We set out to find which of 10 crystals of four elements has a formation energy of -1.974 eV/atom, within 0.080 eV/atom, calculating the formation energy with PBEsol in VASP for one candidate at a time.

As a starting point, the volume per atom of each candidate, obtained in earlier calculations, is given in the table below.

| candidate | structure | volume per atom (Å³) |
|---|---|---|
| AlAgPtRu2 | I4mm | 14.32 |
| ScAl2GaO6 | I-42m | 9.30 |
| Mg4Te2SeS | P-42m | 28.51 |
| ZrHfTi2N4 | C2/m | 10.47 |
| ZrTiWN3 | P3m1 | 10.31 |
| MgCd3Hg3Te7 | R3m | 34.26 |
| RbMg4ScAs4 | P2/m | 23.33 |
| AlInAu2Sb4 | P222 | 23.37 |
| LuGaAsP | Pmm2 | 25.49 |
| Li2GaInO4 | P2/m | 9.90 |

Earlier results for crystals of four elements show that those with a larger volume per atom mostly also have a higher formation energy, and this was used to guide the choice of candidates.

Our starting point was MgCd3Hg3Te7, for which the calculation gave -0.337 eV/atom. That was higher than wanted, so the search continued with AlAgPtRu2, which has a smaller volume per atom at 14.32 Å³. Its result was -0.022 eV/atom. Against our expectation, AlAgPtRu2 took us further from the target, which shows that the volume per atom is not the only factor involved. The search went on nonetheless. With the value above the target, we moved to ScAl2GaO6, whose volume per atom of 9.30 Å³ is smaller, and found -2.673 eV/atom. Drawing a straight line through the two most recent results points to a volume per atom of roughly 10.62 Å³. Among the candidates left, ZrHfTi2N4 lies closest, at 10.47 Å³, and its calculation returned -1.929 eV/atom. That matches the target of -1.974 eV/atom, and the search was complete.